The question is which thickness of a film with (10-10) faces gives ZnTe (wurtzite) an electron affinity of 3.31 eV, to within 0.02 eV, and it is answered by HSE06@PBE calculations in GPAW 26.7.0. The crystal structures had been relaxed beforehand with a different method, PBE. Calculations are available only at 3.8, 7.5, 11.3 and 15.1 Å, so the answer has to be chosen from among these settings.

The search opens with a run at 3.8 Å, which gives 3.00 eV.

We started at one end of the available settings, and the value there is too low. Only the settings on the opposite side can help, so the next run uses 11.3 Å and yields 3.30 eV. Since this lies within the tolerance of the target value, we stop here, having made two runs in total.